### Tuning AlCuO2 (P6_3/mmc) to a wanted strain normal to the plane by varying the biaxial strain in the (0001) plane

The question is at which biaxial strain in the (0001) plane the strain normal to the plane of AlCuO2 (P6_3/mmc) reaches 0.30 %, within 0.03 %. I answered it with rigid-ion Morse calculations in LAMMPS. For this one, runs can be done at -2, -1, +1 and +2 % and nowhere in between.

Starting at +1 %, the run gives -0.13 %. At this point the result is too low. The physics helps here: a crystal that is stretched in a plane usually gets thinner across it. So -1 % is the sensible next step, and it returns 0.13 %.

Drawing a straight line through the last two points puts the target near -2.3 %. The closest setting I can use is -2 %, and it gives 0.28 %. That meets the target within the tolerance, and the search ends here.